Target: a minimum direct gap of 1.463 eV, within 0.040 eV, for GaSe (single layer). Setting varied: biaxial strain in its plane. Method: PBE in GPAW 26.7.0. Only the settings -1.2, 0, +1.2 and +2.4 % can be computed.

The search starts at +1.2 %, which gives 1.677 eV. This is too high, and a single run does not show which way to go. A second run at +2.4 % gives 1.447 eV. That result meets the target of 1.463 eV within the tolerance. The search stops after two runs.